Among 11 crystals of three elements, we search for one whose maximum zone-centre phonon frequency without LO shift equals 743.11 cm⁻¹ to within 30.00 cm⁻¹. Each candidate is calculated in turn with PBEsol in the unnamed code. For every candidate, the mean atomic mass is known in advance and is given in the following table.

```
candidate         mean atomic mass (u)
VPbO3 (P4mm)                        61
CaGe2Sn2 (P-3m1)                    85
NbWMo2 (Cmmm)                      117
Ge2CO6 (C222)                       28
GaNi7P2 (I4/mmm)                    54
NbCo2Ru (P4/mmm)                    78
TiSiC2 (P6_3mc)                     25
In2CuAg (Pmm2)                     100
V2GaC (R3m)                         46
Na4HgAs2 (R-3m)                     63
Zr4C3O (R-3m)                       52
```

Among crystals of three elements, a higher mean atomic mass has mostly gone together with a lower maximum zone-centre phonon frequency without LO shift in earlier results, and the search makes use of this.

The search starts with NbCo2Ru, whose maximum zone-centre phonon frequency without LO shift is found to be 239.70 cm⁻¹. Being below the target, this result leads us to Ge2CO6, which has a lower mean atomic mass of 28 u. The calculation returns 1147.18 cm⁻¹. The last two results, joined by a straight line, point to a mean atomic mass of about 50 u. We take Zr4C3O, whose mean atomic mass of 52 u is closest, and obtain 631.50 cm⁻¹. Fitting a straight line to the last two results places the target at a mean atomic mass of about 47 u. Among those left, V2GaC with 46 u comes closest, and the calculation returns 722.95 cm⁻¹. Since this result falls within the tolerance, this is the crystal that was sought, found after four runs.